Which of the crystals that contain fluorine has the wanted minimum direct gap

Question: which of the 10 crystals that contain fluorine reaches a minimum direct gap of 6.164 eV, within 0.100 eV? It is answered by calculating one candidate at a time with rSCAN in GPAW.

Given data: the volume per atom of every candidate, taken from earlier calculations.

```
candidate	structure	volume per atom (Å³)
KF	rock salt	18.5
RbCdF3	cubic perovskite	17.1
RbF	rock salt	22.1
TiSnF6	Fm-3m	19.2
BaF2	fluorite	19.9
KMgF3	cubic perovskite	12.5
NaF	rock salt	12.1
LiScF4	R-3m	11.0
CsF	rock salt	27.1
LiF	rock salt	8.1
```

Earlier results for crystals that contain fluorine show that those with a larger volume per atom mostly have a smaller minimum direct gap. This guides the choice of the next candidate. The search begins with LiF, which gives 10.065 eV. That is too high, so a crystal with a larger volume per atom comes next: BaF2, with a volume per atom of 19.9 Å³. It gives 7.415 eV. The straight line through the last two points meets the target at a volume per atom near 25.5 Å³. The candidate closest to this is CsF (27.1 Å³): 6.188 eV. The search therefore ends here, after three runs, with the crystal that reaches 6.164 eV.